# Finding the strain along [1-100] under uniaxial stress that gives Ag (hcp) a target product of resistivity and mean free path

For Ag (hcp), the strain along [1-100] under uniaxial stress is varied until the product of resistivity and mean free path reaches 8.386 ×10⁻¹⁶ Ω m² within 0.008 ×10⁻¹⁶ Ω m². All runs use PBE+rVV10L in VASP. The crystal structures were relaxed beforehand with a different method, PBEsol. The workflow accepts 0, +1, +2 and +3 % as settings and no others.

A first calculation at 0 % gives 8.228 ×10⁻¹⁶ Ω m². With the first run at an end of the range and its value too low, only one direction is left to explore. The workflow continues with +2 %: 8.333 ×10⁻¹⁶ Ω m². Drawing a straight line through the last two results puts the target near +3.0 %. The next run uses +3 % and gives 8.390 ×10⁻¹⁶ Ω m². The target of 8.386 ×10⁻¹⁶ Ω m² is met within the tolerance after three runs.